This section finds, by vdW-DF-C09 calculations in SIESTA, the biaxial strain in its plane at which the band gap of P (single layer) comes within 0.02 eV of 0.62 eV. Calculations are available only at -1.6, -0.8, 0, +0.8 and +1.6 %.

Run 1: 0 %, result 0.71 eV.

Too high, and with a single point the direction is undetermined. A second run at -1.6 % yields 0.51 eV.

By a linear estimate from the two latest runs, the target lies at about -0.72 %. The run is made at -0.8 %, the nearest possible setting, and gives 0.61 eV.

This satisfies the tolerance for the target value 0.62 eV, and the search ends after three runs.